Target: a lattice parameter a of 6.9659 Å for Sc2Sb2Te3Se3 (Pm), within 0.0080 Å. The setting varied is pressure, and the lattice parameter a is calculated with r2SCAN+D3(BJ) using VASP. Only the following settings can be checked: 0, 1, 2 and 4 GPa.

A first calculation at 0 GPa returns 7.0099 Å. So far the value is too high, and pressure usually shortens the lattice parameters. On that basis 1 GPa is next. Outcome: 6.9635 Å.

The result meets the target (6.9659 Å) within tolerance. Search complete. Between the runs, interpolation puts exactly 6.9659 Å at about 0.95 GPa.